Elastic constant C33 among crystals that contain potassium

The question addressed here is which of 8 crystals that contain potassium has an elastic constant C33 of 66 GPa, within 7 GPa. The elastic constant C33 is calculated for one candidate at a time with MACE-MPA-0 in MACE.

The table below lists the formation energy of every candidate, taken from earlier calculations.

| candidate | structure | formation energy (eV/atom) |
|---|---|---|
| K3NaTe2O6 | P-3 | −1.640 |
| K2TaSbO6 | P4/mmm | −2.238 |
| Rb2KTa2NbO9 | P3m1 | −2.681 |
| KNbS3 | R3m | −0.953 |
| Cs2K3NaTeO2 | P-4m2 | −1.062 |
| KFe2BiAs | I4mm | −0.067 |
| K5Sr2As3 | I4/mmm | −0.575 |
| KTlI2 | P4/mmm | −1.156 |

In crystals that contain potassium, a higher formation energy has usually been associated with a lower elastic constant C33. This observation, limited to crystals that contain potassium, guides the order in which candidates are examined. The search begins with K5Sr2As3, for which the calculation gives 29 GPa. This result is too low, so a crystal with a lower formation energy is taken next: KNbS3, whose formation energy is −0.953 eV/atom. It gives 61 GPa. This crystal thus satisfies the condition of the search, which ends here.